### NaLaTi2O6 (P4/mmm): finding the right pressure for a target change in volume per atom

Looking for the pressure that puts the change in volume per atom of NaLaTi2O6 (P4/mmm) at -4.662 % to within 0.200 %, using r2SCAN calculations in VASP. The available settings are limited to 2.5, 5, 7.5 and 10 GPa, and the answer must be sought among these.

Starting point 2.5 GPa, result -1.244 %. Since the first run already used an extreme setting and its value was too high, the search can only move one way. 5 GPa is next and gives -2.394 %. Drawing a straight line through the last two points puts the target near 9.9 GPa. So next is 10 GPa: -4.534 %. That matches -4.662 % within the tolerance. Search finished.